What we set out to find was the share of Se replaced by S that brought the lattice parameter a of GeSnTeSe (R3m) to 7.143 Å within 0.008 Å, using PBEsol calculations in the unnamed plane-wave code. Only the settings 0, 33.3, 66.7 and 100 % are admissible for the calculations.

At 0 %, the starting point, the calculation gave 7.239 Å. That first run, at the outermost setting, gave a value that was too high. Nothing lay past it, so we went the other way to 33.3 %, and the result was 7.199 Å. We drew a straight line through the last two points, which hit the target near 80 %. We ran at 66.7 %, the closest setting we had, and got 7.158 Å. That step went the right way but not far enough, so we went further, to 100 %. It gave 7.119 Å. We ran out of settings without a match. The neighbouring settings 66.7 % and 100 % bracketed 7.143 Å, yet both results missed the tolerance. Of the two, 66.7 % came closest, at 7.158 Å. Drawing a straight line between them put the target at roughly 80 %.